At which strain along [0001] under uniaxial stress does the mean nearest-neighbour distance of Cs3BrCl2 (P-6m2) come to 3.4837 Å, within 0.0007 Å? We answer this with PBEsol calculations in VASP 6.6.1. Runs are available at -0.8, 0, +0.8 and +1.6 % and at no other setting.

At 0 %, the first calculation yields 3.4786 Å. It is known that stretching a crystal usually moves its atoms apart. As the present result is too low, the search continues with +1.6 % and finds 3.4881 Å. From the last two runs, a linear estimate puts the target at about +0.86 %. The run at +0.8 %, the nearest available setting, returns 3.4833 Å. The result lies within the tolerance, which ends the search after three runs.